# The pressure at which Ba2HfTiO6 (Fm-3m) reaches a desired density

To find where the density of Ba2HfTiO6 (Fm-3m) comes to 7.59 g/cm³, within 0.02 g/cm³, we vary the pressure and calculate each setting with PET-OMat-S in UPET 0.3.1. Only the settings 0, 3, 6 and 12 GPa are available for calculation.

The first run, at 0 GPa, gives 7.11 g/cm³. The value so far is too low. Since pressure raises the density, the next run moves to 6 GPa, which gives 7.37 g/cm³. Fitting a straight line to the last two runs, we expect the target at about 11.1 GPa. The run at 12 GPa, the nearest setting, returns 7.59 g/cm³. The value falls inside the tolerance around the target, which ends the search after three runs.